## Candidates from crystals of space group P6/mmm with a target density

Among 13 crystals of space group P6/mmm, a density of 6.803 g/cm³ (tolerance 0.300 g/cm³) is sought. Each candidate is calculated in turn with PBE using CP2K. Known values of mean atomic mass for the candidates:

```
candidate,mean atomic mass (u)
LuSi2,77
Pb2Bi,208
SrCaPt10,173
VGa2,63
LaRu2,114
LuTi5,69
SrSi2,48
TaB2,68
TaGa2,107
NbGa2,77
Zn,65
NbAl2,49
LaGa3Pd2,93
```

Earlier results for crystals of space group P6/mmm show that those with a higher mean atomic mass mostly have a higher density. This guides the choice.

First calculated: LuTi5, at 5.667 g/cm³.

The result falls short of the target. Next is a crystal with a higher mean atomic mass, LaGa3Pd2 (93 u), which gives 8.189 g/cm³.

The result exceeds the target. Next is a crystal with a lower mean atomic mass, LuSi2 (77 u), which gives 7.000 g/cm³.

This is the crystal that was looked for, after three runs.